Calculations with rVV10 in the unnamed plane-wave code are used to find the share of Cd replaced by Mg that gives CdPbO2 (P4mm) a density of 6.386 g/cm³, with a tolerance of 0.090 g/cm³. Runs are available at 0, 33.3, 50, 83.3 and 100 % and at no intermediate or further settings.

At 33.3 %, the first calculation gives 7.256 g/cm³.
The value is above the target, and the direction of change is not yet known, so a second run is done at 0 %, giving 7.871 g/cm³.
A linear estimate from the last two results gives about 80 %. The closest setting that can be used is 83.3 %, and it gives 6.341 g/cm³.
This meets the target within the tolerance. The search stops here, with three runs made in total.